**Progress on screening crystals of two elements by minimum direct gap**

We have 11 crystals of two elements and want one whose minimum direct gap is 3.012 eV, give or take 0.200 eV. The minimum direct gap is calculated with B3LYP in VASP, one candidate at a time. For the geometry, we relied on structures relaxed earlier with PBEsol. For guidance we have the mean atomic mass of all candidates, as follows:

| candidate | mean atomic mass (u) |
|---|---|
| Mg2Si (antifluorite) | 25.56 |
| Si3Sn (Fmm2) | 50.74 |
| GaP (zinc blende) | 50.35 |
| Sc2O3 (R-3c) | 27.58 |
| Na3Bi (Fm-3m) | 69.49 |
| TiO2 (P4_2/mnm) | 26.62 |
| AlN (rock salt) | 20.49 |
| KC (I4_1/acd) | 25.55 |
| Ta2O5 (Pbam) | 63.13 |
| Ge3N4 (P6_3/m) | 39.13 |
| MgO (wurtzite) | 20.15 |

Previous calculations on crystals of two elements show a pattern: where the mean atomic mass is higher, the minimum direct gap is mostly smaller. This steers our choice. First up is Na3Bi, with a minimum direct gap of 0.613 eV. Too low. Going to a lower mean atomic mass, we tried Si3Sn (50.74 u) and got 1.446 eV. That is too low, so we moved to a crystal with a lower mean atomic mass: Sc2O3, at 27.58 u. It gives 6.417 eV. A straight line through the last two results puts the target at a mean atomic mass of about 43.44 u. Of the candidates left, Ge3N4 comes closest, with 39.13 u, and it gives 4.046 eV. That is too high, so we moved to a crystal with a higher mean atomic mass: GaP, at 50.35 u. It gives 3.136 eV. This crystal meets the target of 3.012 eV, which completes the search.